The task is to determine the pressure that brings the lattice parameter a of Cu3SeO2 (P-6m2) to 3.39 Å within 0.01 Å. All runs use PBEsol in SIESTA. The accessible settings are limited to 0, 2.5, 5 and 7.5 GPa.

A first calculation at 0 GPa returns 3.45 Å.

Status: too high. Because pressure usually shortens the lattice parameters, the search moves to 5 GPa, which yields 3.39 Å.

The target of 3.39 Å is met within tolerance, and the search stops here.